This section looks for the thickness of a film with (010) faces that brings the density of states at the Fermi level of CaHfSi2 (Amm2) to 0.544 states/eV per atom within 0.020 states/eV per atom. Each run is a PBEsol calculation in SIESTA. The crystal structures had been relaxed with LDA before these calculations. Runs can only be done at the following settings: 4, 6, 8 and 10 Å.

Our starting point is 6 Å, with a result of 0.828 states/eV per atom. We are above the target and do not yet know which way to go, so we also run at 10 Å. That gives 0.553 states/eV per atom. The result lies within the tolerance, which completes the search.